### Selecting a crystal with a prescribed electron affinity from films that contain tellurium

This section searches 11 films that contain tellurium for an electron affinity of 3.323 eV, with a tolerance of 0.050 eV. Each candidate is calculated in turn with RPBE using GPAW 26.7.0. The geometries had been optimized with PBEsol prior to the calculations reported here.

For each candidate, the band gap is known from earlier calculations and is given below.

```
candidate	crystal structure	film	band gap (eV)
ZnCd2Te3(110)	Cmc2_1	8.8 Å	1.9
MgTe3(100)	P-42_1m	3.9 Å	1.0
Cd4HgTe5(100)	I-4	10.3 Å	1.1
Ga2Te3(11-20)	R-3m	4.1 Å	1.1
Zn6TeSe3S2(100)	C2	6.0 Å	1.8
GaInTe5(100)	I-4	7.9 Å	1.3
Zn3Te2Se(11-20)	P3m1	6.3 Å	1.8
ZnCdTe2(11-20)	R3m	4.4 Å	2.5
Zn4TeS3(11-20)	P3m1	3.9 Å	3.3
Sn2PbTe2Se(11-20)	P3m1	8.8 Å	0.7
ZnTe(110)	zinc blende	4.3 Å	2.6
```

Among films that contain tellurium, a larger band gap mostly goes with a smaller value of electron affinity, according to earlier results. The search makes use of this.

Starting with Cd4HgTe5(100), the electron affinity is found to be 3.820 eV.

Too high a value calls for a larger band gap, so ZnCd2Te3(110) (1.9 eV) follows. It gives 3.357 eV.

The crystal therefore meets the requirement, and no further candidate is examined.